**Finding the strain along [110] under uniaxial stress that gives ScAl3N4 (Pm-3m) a chosen mean nearest-neighbour distance**

At which strain along [110] under uniaxial stress does the mean nearest-neighbour distance of ScAl3N4 (Pm-3m) reach 2.0693 Å, within 0.0010 Å? This section answers the question with PET-MAD-S 1.6 calculations in UPET 0.3.1. Calculations are available at 0, +1, +2 and +3 % and at no other settings.

At +1 %, the first run gives a value of 2.0840 Å.

That is too high. To find out which way to move, a second run at +3 % is needed. It gives 2.0697 Å.

That is close enough to 2.0693 Å, and no further runs are needed.